Goal: the strain along [100] under uniaxial stress that brings the density of GaIn3As3P (Pmm2) to 5.027 g/cm³, within 0.004 g/cm³. Each run is a calculation with LAK in VASP. The calculations can be set up at -1.5, -0.75, 0, +0.75 and +1.5 %, and at no other settings.

The run at -1.5 % comes out at 5.087 g/cm³. So far the result is too high. It is known that stretching a crystal usually lowers its density. That points to 0 % as the next setting, and it gives 5.046 g/cm³. From the last two runs, a linear estimate gives +0.70 %. The closest setting available is +0.75 %, and it gives 5.025 g/cm³. The target of 5.027 g/cm³ is now met within the tolerance, so the search ends after three runs.